## Choosing the share of Te replaced by S that gives ZnTe (wurtzite) its target mean nearest-neighbour distance

The mean nearest-neighbour distance of ZnTe (wurtzite) is to be brought to 2.4066 Å, within 0.0100 Å, by choosing the share of Te replaced by S. Each run is an HSE06 calculation in VASP. Only 0, 16.7, 66.7, 83.3 and 100 % may be used as settings for the runs.

A first calculation at 100 % yields 2.3470 Å. Since the first run was already at an end of the range and came out too low, all remaining settings lie on one side. 83.3 % is next and gives 2.3737 Å. A straight line through the last two runs reaches the target at about 63 %. The nearest available setting is 66.7 %, which gives 2.4076 Å. That lies within the tolerance, and the search is complete after three runs.

Below is a summary of every run, listed in the order in which it was done.

```json
[
  {"share replaced (%)": 100, "mean nearest-neighbour distance (Å)": 2.3470},
  {"share replaced (%)": 83.3, "mean nearest-neighbour distance (Å)": 2.3737},
  {"share replaced (%)": 66.7, "mean nearest-neighbour distance (Å)": 2.4076}
]
```